**Crystals of space group P3m1: screening by volume per atom**

Goal: which of 11 crystals of space group P3m1 has a volume per atom of 18.3 Å³, within 0.6 Å³? Volume per atom calculated one candidate at a time, with LDA in ABINIT 10.8.3. Mean atomic mass is already known for every candidate. Listed below.

```
candidate	mean atomic mass (u)
TiTeSe	84.81
GaAlN2	31.18
TaSeS	97.33
HfTeS	112.72
SnSeS	76.58
MgZnO2	30.42
Cd2SeS	83.96
PtTeSe	133.88
TiSeS	52.97
ZrSeS	67.42
BiTeBr	138.83
```

For crystals of space group P3m1, a higher mean atomic mass mostly goes with a larger volume per atom. That is from earlier results. We use it to pick the next candidate.

Started with GaAlN2. Got 10.6 Å³. Under target, so higher mean atomic mass next. Candidate SnSeS, mean atomic mass 76.58 u. Result: 23.1 Å³. Linear estimate for mean atomic mass: 59.15 u. TiSeS is closest among those left, with 52.97 u. Value 18.6 Å³. This crystal is the one we wanted. Search done after three runs.